Using G0W0@HSE06 in VASP 6.6.1, the band gap of Sb2Se3 (Pnma) is calculated at several values of the biaxial strain in the (010) plane until it comes to 1.30 eV, within 0.01 eV. All structures used here come from an earlier relaxation with HSE06+D3. Possible runs are restricted to the settings -3, -2, -1 and 0 %.

We start at 0 % and obtain 1.46 eV. Next run: -1 %, which gives 1.40 eV. It was chosen because the first run used a setting at one end of the range and gave too high a value, so all remaining candidates lie on one side.

The linear estimate from the last two runs is about -2.7 %. The nearest setting that can be used is -3 %. It gives 1.30 eV. This is within the tolerance, so the search stops here.

The runs made so far are gathered in the following table, in order.

```
strain (%),band gap (eV)
0,1.46
-1,1.40
-3,1.30
```